This section looks for a mean nearest-neighbour distance of 2.213 Å, to within 0.030 Å, among 8 crystals that contain antimony. The mean nearest-neighbour distance of each candidate is computed separately with PBEsol in VASP 6.6.1. The following table lists the mean atomic mass of each candidate, which is already available.

| candidate | mean atomic mass (u) |
|---|---|
| GaSb (P4_2/mnm) | 95.74 |
| LuSbP (C2) | 109.23 |
| Sc4SbP3 (Pm-3m) | 49.31 |
| Ga2SbN (P-4m2) | 68.80 |
| CuSbC2O6 (R-3) | 30.53 |
| Al4In4Sb7As (Fmm2) | 93.40 |
| Ga2In5SbAs6 (R3m) | 91.77 |
| B2SbP (R3m) | 43.59 |

Among crystals that contain antimony, a higher mean atomic mass has mostly gone with a larger mean nearest-neighbour distance in earlier results, and the search uses this as a guide. The first candidate is GaSb, with a mean nearest-neighbour distance of 2.636 Å. This lies above the target. With its lower mean atomic mass of 68.80 u, Ga2SbN is calculated next and gives 2.225 Å. This crystal satisfies the tolerance and is the one looked for, and the search concludes after two runs.